### Adjusting share of Au replaced by Ag to reach a target density in Au (P6_3/mmc)

At which share of Au replaced by Ag does Au (P6_3/mmc) have a density of 17.68 g/cm³, to within 0.40 g/cm³? Calculations with LDA in the unnamed plane-wave code are used to answer this. At present, the calculations can be carried out at 0, 25, 50, 75 and 100 % only.

A first run at 100 % comes out at 11.18 g/cm³. Too low at the extreme setting means the remaining settings are all on one side. The next run uses 50 % and returns 15.54 g/cm³. The linear estimate through the last two points is about 25 %. At 25 %, the nearest setting available, the result is 17.66 g/cm³. The target is reached at 25 %, with 17.66 g/cm³. In total, three runs were needed.

Listed here, in the order they were made, are all the runs covered in this report.

```
share replaced (%),density (g/cm³)
100,11.18
50,15.54
25,17.66
```